## Which of the crystals of three elements has the minimum direct gap we need

To find a crystal with a minimum direct gap of 3.6 eV (within 0.1 eV) among 14 crystals of three elements, I ran sX-LDA calculations in VASP, one candidate after another. I should mention that the crystal structures were relaxed beforehand with r2SCAN, not with the method used here.

Here are the candidates with their mean atomic mass, which we already know:

\begin{tabular}{lr}
\hline
candidate & mean atomic mass (u) \\
\hline
KNbO3 (P4mm) & 36.0 \\
Zn5Se4S (R3m) & 67.5 \\
BeSnSb2 (I-42d) & 92.8 \\
TiNiGe (half-Heusler) & 59.7 \\
CuInS2 (I-42d) & 60.6 \\
Ba2SnO4 (I4/mmm) & 65.3 \\
SrCu2O2 (I4\_1/amd) & 49.3 \\
Cd2HgTe3 (P3m1) & 134.7 \\
NaNbO3 (P4mm) & 32.8 \\
RbNbO3 (P4mm) & 45.3 \\
Ba2GeO4 (I4/mmm) & 58.8 \\
RuPSe (P2\_1/c) & 70.3 \\
Cd2HgSe3 (P3m1) & 110.4 \\
CuInS2 (P-4m2) & 60.6 \\
\hline
\end{tabular}

Earlier results for crystals of three elements show that those with a higher mean atomic mass mostly have a smaller minimum direct gap, and I used that to guide the choice.

For RbNbO3, the first candidate, the minimum direct gap came out as 4.0 eV. Being above the target, this pointed towards a higher mean atomic mass, so I took SrCu2O2 next, with a mean atomic mass of 49.3 u, and got 3.5 eV. So this is the crystal in question, and the search ended after two runs.